For Cu2Ag3Cl5 (C2/m), the biaxial strain in the (010) plane giving a volume per atom of 20.331 Å³ within 0.040 Å³ is located by calculations with PBEsol in Quantum ESPRESSO 7.5. Runs can be performed at -3, -2, -1 and 0 %, and at no other setting.

The search starts at 0 %, with a result of 21.172 Å³.

It is known that stretching a crystal usually gives it more volume. As the value was too high, the search moved to -1 %, and the result was 20.865 Å³.

From a straight line through the two latest runs, the target lies at about -2.7 %. The nearest setting available is -3 %. It gives 20.320 Å³.

The result agrees with the target of 20.331 Å³ within the tolerance, so no further runs were made.